## Status of the search among crystals of three elements for a wanted formation energy

Among 12 crystals of three elements, I am looking for one with a formation energy of -1.969 eV/atom, within 0.100 eV/atom. I calculate the formation energy one candidate at a time with r2SCAN in VASP 6.6.1.

Here are the known values of the mean nearest-neighbour distance for the candidates, taken from earlier calculations.

| candidate | mean nearest-neighbour distance (Å) |
|---|---|
| CsAgF3 (I4/mcm) | 2.325 |
| HfSiO4 (P-3m1) | 1.735 |
| HfTi6N7 (I4/mmm) | 2.105 |
| InAgO2 (R-3m) | 2.108 |
| Mg5ZnO6 (P4/mmm) | 2.095 |
| GeSnPb4 (P3m1) | 2.864 |
| Mg3SbAs (Cmme) | 2.710 |
| Zr4TiN5 (R-3m) | 2.252 |
| Zr3HfO8 (P-43m) | 2.085 |
| LiInS2 (R-3m) | 2.643 |
| Zr3V2N5 (Immm) | 2.211 |
| Sc5GaN6 (P4/mmm) | 2.192 |

For crystals of three elements, the formation energy is mostly higher where the mean nearest-neighbour distance is larger, according to earlier results. This guided my choice.

Starting with GeSnPb4, I get 0.216 eV/atom for the formation energy. Above target, so the next candidate is Zr3V2N5, with a smaller mean nearest-neighbour distance of 2.211 Å. It gives -1.672 eV/atom. A straight line through the last two results puts the target at a mean nearest-neighbour distance of about 2.108 Å. Of the remaining candidates, InAgO2 comes nearest (2.108 Å), and it gives -1.270 eV/atom. The result for InAgO2 moved away from the target, against the rule of thumb, so the mean nearest-neighbour distance is not all that counts. I continue the search. Since the result is too high, I moved to Zr3HfO8, whose mean nearest-neighbour distance is smaller at 2.085 Å. The result is -3.795 eV/atom. The value is too low. So the next pick is HfTi6N7, whose mean nearest-neighbour distance is larger, at 2.105 Å. It gives -1.966 eV/atom. With -1.966 eV/atom for HfTi6N7, the target of -1.969 eV/atom is met. In all I made five runs.